The question is at which biaxial strain in the (0001) plane the volume per atom of MgBr2 (CdI2 type) reaches 26.68 Å³, within 0.04 Å³. Calculations with PBE+D3(BJ) in Quantum ESPRESSO answer it. Runs are available only at -1, -0.5, 0, +0.5 and +1 %.

The search starts at -0.5 %. This gives 26.22 Å³. The next run uses 0 % and gives 26.41 Å³. This choice follows from the last result, which was too low, and from the fact that stretching a crystal usually gives it more volume. By a linear estimate from the last two runs, the target lies at about +0.71 %. The next run is at +0.5 %, the closest setting. It gives 26.59 Å³. The last step went the right way, but not far enough. The next run is at +1 %, further on. It gives 26.78 Å³. Between +0.5 % and +1 % there is no further setting. The target of 26.68 Å³ falls between their results, but neither lies within the tolerance. So the search stops here. The closer one is +0.5 %, giving 26.59 Å³. A linear estimate places the target at about +0.74 %.